The runs below search 14 crystals that contain zirconium for one whose formation energy is −1.9762 eV/atom, allowing 0.0600 eV/atom either way. Each run covers one candidate and uses PBE in VASP. Previous calculations provide the mean nearest-neighbour distance of each candidate. They are summarised in the table below.

| candidate | structure | mean nearest-neighbour distance (Å) |
|---|---|---|
| ZrAl3 | Cu3Au type | 2.90 |
| Zr2Nb4C3 | P-3m1 | 2.22 |
| ZrNbSi4 | F222 | 2.61 |
| ZrGe3O8 | Pmmm | 1.93 |
| ZrSnPb2O6 | R3m | 2.14 |
| ZrNbSiGe | Pmm2 | 2.68 |
| Zr4PdPt3Si4 | Pm | 2.59 |
| ZrTaW2Si8 | C222 | 2.54 |
| ZrHf3Ta2N6 | C2 | 2.23 |
| Zr2Au | I4/mmm | 3.00 |
| K2ZrAlBO6 | R3m | 1.83 |
| ZrPtSi | half-Heusler | 2.65 |
| Zr3TiN2 | Amm2 | 2.19 |
| ZrHf3AsC3 | Pmmm | 2.36 |

For crystals that contain zirconium, the mean nearest-neighbour distance and the formation energy have mostly risen together in earlier results. Those with a larger mean nearest-neighbour distance tend to have a higher formation energy, and this guides the choice.

1. The search begins with Zr4PdPt3Si4, which gives −1.1352 eV/atom.
2. To bring the result down, the search picks a crystal with a smaller mean nearest-neighbour distance: Zr3TiN2 (2.19 Å). It gives −1.2492 eV/atom.
3. That is above the target. The next candidate therefore has a smaller mean nearest-neighbour distance: K2ZrAlBO6, at 1.83 Å, which gives −2.5828 eV/atom.
4. A linear estimate from the last two results places the target near a mean nearest-neighbour distance of 1.99 Å. The closest remaining candidate is ZrGe3O8, at 1.93 Å. It gives −1.9822 eV/atom.

It matches the target of −1.9762 eV/atom, so the search ends here.